The search covers 13 crystals of space group C2/m, and ends when a candidate with a formation energy of -2.1328 eV/atom, within 0.1000 eV/atom, is found. Each PBEsol calculation is done in GPAW.

The table below gives the known mean atomic mass of every candidate.

```
candidate   mean atomic mass (u)
Zr2NbV2Re                   93.9
Al8Si3C3                    24.0
Mn2PdPt                    102.8
WMo2N3                      69.6
Mg5ZnO6                     23.6
HfTi2RuO8                   41.9
Nb6C5                       56.1
TiTa2W                     148.4
NbV3O8                      31.1
CsSrFe4As4                  74.4
BiS2                        91.0
MgHfTiO5                    41.3
Hf6TaNbC8                   90.1
```

Candidates are picked using a trend seen in earlier results for crystals of space group C2/m, where a higher mean atomic mass mostly goes with a higher formation energy.

Starting with MgHfTiO5, the result is -3.1645 eV/atom. Since this lies below the target, the next candidate is CsSrFe4As4, with a higher mean atomic mass of 74.4 u. It gives -0.3858 eV/atom. Drawing a straight line through the two latest results gives a mean atomic mass of about 53.6 u. Nb6C5, with 56.1 u, is the nearest of those remaining and gives -0.7183 eV/atom. Since this lies above the target, the next candidate is HfTi2RuO8, with a lower mean atomic mass of 41.9 u. It gives -2.6229 eV/atom. The search ended without a match. Going by the results so far and the rule that guided the search, the wanted crystal should have a mean atomic mass between 41.9 u and 56.1 u, but none of the untried candidates falls within that range. The closest result was that of HfTi2RuO8, at -2.6229 eV/atom.